### Target minimum direct gap for NaCdSb (Pnma): search over the biaxial strain in the (100) plane

For NaCdSb (Pnma), the biaxial strain in the (100) plane is to be found at which the minimum direct gap comes to 0.60 eV, with a tolerance of 0.02 eV. The runs are done with r2SCAN+D3(BJ) in the unnamed code. Runs may be carried out at -2.4, -1.2, 0 and +1.2 %, and at no other settings.

The first run is made at 0 %, and 0.39 eV is obtained. Too low a value is found, but one run does not show the direction. A second run at −2.4 % gives 0.59 eV. Since the tolerance is satisfied, the search stops at this point, after two runs.